**Selecting from crystals that contain potassium by transverse speed of sound**

Target: transverse speed of sound of 4.758 km/s ± 0.100 km/s among 15 crystals that contain potassium. Candidates are calculated one by one with PBE in VASP.

The table lists the volume per atom of each candidate, taken from earlier calculations.

```json
[
  {"candidate": "K2Ca2BiAs", "structure": "P4mm", "volume per atom (Å³)": 37.8},
  {"candidate": "KCl", "structure": "CsCl type", "volume per atom (Å³)": 28.2},
  {"candidate": "KCdCl3", "structure": "cubic perovskite", "volume per atom (Å³)": 29.0},
  {"candidate": "KLaSn2O6", "structure": "Fm-3m", "volume per atom (Å³)": 13.8},
  {"candidate": "KCoF3", "structure": "cubic perovskite", "volume per atom (Å³)": 13.8},
  {"candidate": "RbKIBr", "structure": "P4/mmm", "volume per atom (Å³)": 45.3},
  {"candidate": "CsKTe3", "structure": "Cmc2_1", "volume per atom (Å³)": 43.5},
  {"candidate": "RbKSr2Cl6", "structure": "Cmmm", "volume per atom (Å³)": 34.6},
  {"candidate": "KLaZr2O6", "structure": "Fm-3m", "volume per atom (Å³)": 14.4},
  {"candidate": "KNa3Te2", "structure": "P-4m2", "volume per atom (Å³)": 36.3},
  {"candidate": "K2SiF6", "structure": "Fm-3m", "volume per atom (Å³)": 15.7},
  {"candidate": "K2NiF6", "structure": "Fm-3m", "volume per atom (Å³)": 15.7},
  {"candidate": "K3NaTe2", "structure": "P-4m2", "volume per atom (Å³)": 43.2},
  {"candidate": "KTiTlF6", "structure": "P3m1", "volume per atom (Å³)": 16.6},
  {"candidate": "K2NbSbO6", "structure": "Fm-3m", "volume per atom (Å³)": 13.0}
]
```

Among crystals that contain potassium, a larger volume per atom has mostly gone with a lower transverse speed of sound in earlier results. The search uses this to pick candidates.

Run 1, KCoF3: 2.663 km/s. Below target. Next is K2NbSbO6, with a smaller volume per atom of 13.0 Å³: 4.773 km/s. This crystal matches the target within the tolerance, which ends the search after two runs.